At which biaxial strain in the (0001) plane does the volume per atom of AlIn2Sb2As (P3m1) come to 30.3 Å³, within 0.1 Å³? Calculations with PET-MAD-S 1.6 in UPET answer this. Calculations can be run only at the following settings: -1.2, 0, +1.2 and +2.4 %.

A first run at 0 % gives 30.8 Å³. So far the result is too high. It is known that stretching a crystal usually gives it more volume, and this points to −1.2 % as the next setting. That run gives 30.3 Å³. With this result inside the tolerance, the search for 30.3 Å³ is complete after two runs.